# Finding the strain along [0001] under uniaxial stress for a target uniaxial stress in GaAlAs2 (R3m)

We look for the strain along [0001] under uniaxial stress at which GaAlAs2 (R3m) has a uniaxial stress of −3.9 GPa. A deviation of up to 0.4 GPa is accepted. The calculations use PBE in GPAW 26.7.0. The available settings are limited to -3, -1.5, +1.5 and +3 %.

The first setting tried is −1.5 %. The calculation gives −1.8 GPa. The last value was too high. It is known that more stretching needs more tensile stress. We therefore try −3 %. With this setting the result is −3.7 GPa. This value is close enough to −3.9 GPa. The search ends after two runs.